**Which of the crystals of space group C2/m that contain tungsten has the wanted density**

Among 9 crystals of space group C2/m that contain tungsten, we look for a density of 10.316 g/cm³, within 0.100 g/cm³. Calculations with PBE in GPAW 26.7.0 test the candidates one after another. For every candidate, the mean atomic mass is known in advance:

| candidate | mean atomic mass (u) |
|---|---|
| Zr4V4ReW3 | 108.87 |
| HfTa2W4N7 | 98.13 |
| W3MoSi8 | 72.68 |
| VWSi4 | 57.85 |
| Ti2WSnS8 | 54.56 |
| TiGa6W | 81.26 |
| TaGa6W | 97.89 |
| ZrGa6W | 86.68 |
| HfGa6W | 97.58 |

The choice is guided by earlier results. In crystals of space group C2/m that contain tungsten, a higher mean atomic mass mostly comes with a higher density.

The search begins with ZrGa6W. It gives 8.753 g/cm³. The value is below the target. Next is HfGa6W, with a higher mean atomic mass of 97.58 u. It gives 9.886 g/cm³. Linear estimate: mean atomic mass near 101.72 u. Of the remaining crystals, HfTa2W4N7 is closest (98.13 u). The calculation gives 14.935 g/cm³. The value is above the target. Next is TaGa6W, with a lower mean atomic mass of 97.89 u. It gives 10.231 g/cm³. That is close enough to 10.316 g/cm³. The search ends after four runs.